**Tuning the band gap of TiSi2GeO8 (Immm) by biaxial strain in the (100) plane**

We searched for the biaxial strain in the (100) plane that brings the band gap of TiSi2GeO8 (Immm) to 2.117 eV within 0.003 eV, calculating each setting with r2SCAN in VASP 6.6.1. Calculations are available only at -2, -1, 0, +1 and +2 %, so the answer is limited to these settings.

We started at 0 %, which gives 2.143 eV. As the result is too high and the direction is not yet known, a second run at -2 % followed, giving 2.116 eV. The target, 2.117 eV, is thus reached within the tolerance after two runs, and the search ends. Interpolated between the calculated points, the value would be exactly 2.117 eV at around -1.93 %.